The target is a c-axis thermal expansion coefficient at 300 K of 3.7 ×10⁻⁶/K, within 0.6 ×10⁻⁶/K, among 10 crystals of the WC type. The c-axis thermal expansion coefficient at 300 K is obtained for one candidate at a time from PBEsol calculations in VASP.

The following table lists the shear modulus of the candidates, taken from earlier calculations.

| candidate | shear modulus (GPa) |
|---|---|
| MgPt | 43 |
| TaC | 147 |
| YTe | 38 |
| CuPt | 83 |
| TaN | 256 |
| RuMo | 130 |
| LiPd | 39 |
| VN | 280 |
| LiIr | 67 |
| MoP | 146 |

Within crystals of the WC type, earlier results show a smaller c-axis thermal expansion coefficient at 300 K mostly accompanying a higher shear modulus, which guides the selection.

Starting with RuMo, the calculation gives a c-axis thermal expansion coefficient at 300 K of 5.6 ×10⁻⁶/K.

This is too high, so a crystal with a higher shear modulus is taken next: MoP, whose shear modulus is 146 GPa. It gives 5.0 ×10⁻⁶/K.

As the value exceeds the target, the next candidate is chosen with a higher shear modulus. This is TaC (147 GPa), which yields 7.0 ×10⁻⁶/K.

The value obtained for TaC departs from the target rather than approaching it. This shows that the shear modulus is not the only relevant factor, and further candidates are considered. As the value exceeds the target, the next candidate is chosen with a higher shear modulus. This is TaN (256 GPa), which yields 3.9 ×10⁻⁶/K.

This identifies the crystal sought, after four runs.